Picking one of the crystals that contain tin by its formation energy

The task is to find, among 10 crystals that contain tin, a crystal with a formation energy of -2.335 eV/atom give or take 0.100 eV/atom. We work through the candidates one by one, using PBE in SIESTA. Earlier calculations give us a starting point: the volume per atom of each candidate, shown in the table below.

| candidate | volume per atom (Å³) |
|---|---|
| HfSi2SnO8 (Cmmm) | 10.45 |
| CuSnO3 (R-3) | 11.95 |
| SiGeSn2O8 (Cmm2) | 10.86 |
| SiGe5Sn2 (P3m1) | 26.98 |
| LiAuSn (P6_3/mmc) | 20.11 |
| Si4Ge3Sn3 (Imm2) | 26.25 |
| MnNi2Sn (Heusler) | 13.92 |
| HfSi2SnO8 (Pmmm) | 10.70 |
| Mg3Sn (P6_3/mmc) | 22.97 |
| Ag5PdSn2 (Pmm2) | 18.83 |

Earlier results show that, for crystals that contain tin, the formation energy is mostly higher where the volume per atom is larger. This is the rule we use to pick candidates. We begin with LiAuSn, which gives -0.394 eV/atom. The result is above the target. We therefore move to a smaller volume per atom and try HfSi2SnO8 (Pmmm) (10.70 Å³), which gives -2.347 eV/atom. So this crystal is the one we were searching for, and we can stop here.